# Crystals of space group R3m that contain phosphorus screened by c-axis lattice thermal conductivity at 300 K

Task: among 10 crystals of space group R3m that contain phosphorus, find one with a c-axis lattice thermal conductivity at 300 K of 13.93 W/(m K) (tolerance 1.00 W/(m K)). Method: r2SCAN, in VASP 6.6.1, one candidate per run. Each candidate, with its mean atomic mass, which is already known:

| candidate | mean atomic mass (u) |
|---|---|
| AlSiP | 28.68 |
| Al3In2As3P2 | 59.73 |
| AlTlAsP | 84.31 |
| AlGaAsP | 50.65 |
| AlInAsP | 61.92 |
| InSiP | 57.96 |
| Al3Ga2As3P2 | 50.71 |
| GaAlP2 | 39.66 |
| GaSiP | 42.93 |
| Al3B2As3P2 | 38.93 |

The choice is guided by earlier results for crystals of space group R3m that contain phosphorus, in which those with a higher mean atomic mass mostly have a lower c-axis lattice thermal conductivity at 300 K.

First candidate: InSiP, with a c-axis lattice thermal conductivity at 300 K of 30.50 W/(m K). The result exceeds the target. Next: AlInAsP, whose mean atomic mass is higher (61.92 u). Result: 33.59 W/(m K). Against the rule of thumb, AlInAsP moved the result away from the target. Mean atomic mass alone does not decide, and the search goes on. Since the last result is too high, the next candidate has a higher mean atomic mass: AlTlAsP, at 84.31 u, giving 13.60 W/(m K). The result matches the target 13.93 W/(m K), so this is the crystal looked for. The search stops after three runs.